### The biaxial strain in the (11-20) plane at which NbN (WC type) has the wanted minimum optical phonon frequency

I looked for the biaxial strain in the (11-20) plane at which the minimum optical phonon frequency of NbN (WC type) hits 550.08 cm⁻¹ (tolerance 3.00 cm⁻¹), using PBEsol in VASP 6.6.1. Runs are only available at -2, -1, 0, +1 and +2 %.

A first run at +1 % gives 510.34 cm⁻¹.
That is too low, and one run doesn't tell which way to go, so I tried 0 %: 525.50 cm⁻¹.
A linear estimate from the last two runs points to about -1.6 %, so I ran the nearest setting, -2 %: 549.52 cm⁻¹.
Close enough to 550.08 cm⁻¹, so that ends the search after three runs.